Question: which of 10 crystals that contain aluminium has a band gap of 1.9 eV, within 0.1 eV? The band gap is calculated with mBJ in VASP, one candidate at a time. Structures: relaxed first with PBE, a separate method. For each candidate the mean atomic mass is available in advance:

| candidate | structure | mean atomic mass (u) |
|---|---|---|
| AlGa2As3 | P3m1 | 65.20 |
| AlGaInP3 | Cm | 50.74 |
| AlGaIn2N4 | P3m1 | 47.80 |
| Al2Au2TeSe3 | C2 | 101.55 |
| Al3Ga2InP6 | Cm | 43.42 |
| Al2Ga2SiO8 | Cm | 26.88 |
| Al2GaN3 | P-3m1 | 27.62 |
| TaAlSn2O6 | P4/mmm | 54.13 |
| Al3GaO6 | R-3 | 24.67 |
| LaMgAlO4 | I4mm | 36.31 |

The choice rests on earlier results for crystals that contain aluminium. In these, the band gap mostly falls as the mean atomic mass rises. Al3GaO6 is calculated first. It gives 6.4 eV. Too high. Next comes a crystal with a higher mean atomic mass, Al2Au2TeSe3 (101.55 u). Result: 1.5 eV. Too low. Next comes a crystal with a lower mean atomic mass, TaAlSn2O6 (54.13 u). Result: 1.9 eV. This meets the target: TaAlSn2O6, with 1.9 eV. It took three runs.